This study identifies, by calculation, the share of Cl replaced by Br required for the formation energy of YTaCl8 (P2) to equal -1.662 eV/atom within 0.010 eV/atom. All runs use SevenNet-l3i5+D3(BJ) as implemented in SevenNet 0.13.0. The settings considered here are limited to 0, 37.5, 50, 87.5 and 100 %.

Starting at 100 %, we obtain -1.479 eV/atom. With the extreme setting yielding an excessive value in the first run, the remaining candidates all lie on a single side. The subsequent calculation at 87.5 % returns -1.517 eV/atom.

A linear estimate from the two latest runs gives approximately 40 %. Running at the nearest available setting, 37.5 %, yields -1.669 eV/atom. The target is reproduced within the tolerance, and the search terminates at this point.